The aim of this numerical experiment is to find, among 10 films with (0001) faces, one whose ionisation energy is 5.681 eV within 0.060 eV. The ionisation energy is calculated with LDA in CP2K, one candidate at a time. Values of the band gap from earlier calculations are available for all candidates and are listed below.

```
candidate         crystal structure                     film  band gap (eV)
Al2O3(0001)                       –  13 Å, Al at the surface            5.3
Te(0001)                     P3_121                    5.9 Å            0.5
AlCoO3(0001)                    R-3                    8.6 Å            1.3
Cu6Ag2SO3(0001)                   –   12 Å, S at the surface            1.0
MgSnO3(0001)                    R-3                   14.1 Å            3.0
Si15Sb2N18(0001)                  –   7 Å, Sb at the surface            1.4
B6P(0001)                      R-3m                    7.9 Å            1.1
La2O3(0001)                   P-3m1                    6.0 Å            3.8
Ga2O3(0001)                    R-3c                    6.7 Å            3.1
Al2S3(0001)                    R-3c                    8.2 Å            2.3
```

For films with (0001) faces, earlier results indicate that a larger band gap mostly comes with a higher ionisation energy, so the next candidate is picked accordingly.

The search starts with La2O3(0001), whose ionisation energy is calculated to be 5.857 eV. Because the last result is too high, we move to Ga2O3(0001), whose band gap of 3.1 eV is smaller. The calculation yields 7.522 eV. With Ga2O3(0001) the value moved in the wrong direction, so the band gap alone does not decide the result. Nevertheless, the search is continued. Because the last result is too high, we move to Te(0001), whose band gap of 0.5 eV is smaller. The calculation yields 5.719 eV. With this value inside the tolerance, the crystal sought has been found, and the search ends after three runs.